**Screening films that contain magnesium by surface energy**

Here the goal is a surface energy of 1.723 J/m², to within 0.050 J/m², among 12 films that contain magnesium. I did the calculations one by one with SevenNet-l3i5 in SevenNet 0.13.0.

The table below lists the mean nearest-neighbour distance of every candidate, as known from earlier calculations.

```
candidate         crystal structure    film  mean nearest-neighbour distance (Å)
MgZnCd2S2O2(110)               Amm2   7.0 Å                                 2.07
MgCuAs(001)                  P4/nmm  19.0 Å                                 2.62
Mg2SnO4(010)                   Pbam   9.8 Å                                 1.99
Mg2Si(111)             antifluorite   3.7 Å                                 2.72
MgTaNbO6(001)               P-42_1m   9.2 Å                                 1.89
MgZnF4(100)                 P-42_1m   7.1 Å                                 1.98
Mg5ZnO6(100)                   C2/m  19.0 Å                                 2.12
MgMnGe(100)                  P4/nmm   9.7 Å                                 2.55
MgNi(110)                 CsCl type   6.4 Å                                 2.58
Mg2SnS3(010)                   Immm  13.7 Å                                 2.63
Mg5Ge(10-10)                    R32   4.7 Å                                 2.93
Mg3Zn2O5(100)                  C2/m   4.3 Å                                 1.91
```

Earlier results for films that contain magnesium suggest that the surface energy is mostly lower when the mean nearest-neighbour distance is larger. That guided my choice.

For Mg2Si(111), my first candidate, the surface energy is 0.607 J/m². That is too low. The next candidate has a smaller mean nearest-neighbour distance. It is Mg2SnO4(010), at 1.99 Å, and it gives 0.871 J/m². The value is too low, so MgTaNbO6(001) is tried next for its smaller mean nearest-neighbour distance of 1.89 Å. It gives 1.755 J/m². So this crystal is the answer, after three runs.